The density of C (diamond) is to be brought to 3.57 g/cm³, within 0.01 g/cm³, by adjusting the pressure. Each setting is calculated with SCC-DFTB using DFTB+. Calculations are available only at the following settings: 0, 4, 8, 12 and 16 GPa.

The first setting tried is 0 GPa, and the value there is 3.54 g/cm³. The next run uses 8 GPa and gives 3.59 g/cm³. This choice follows from the value so far being too low, since pressure raises the density. On a straight line through the two latest runs, the target falls at about 4.8 GPa. At 4 GPa, the nearest setting, the value is 3.57 g/cm³. This is within the tolerance, and the search ends after three runs.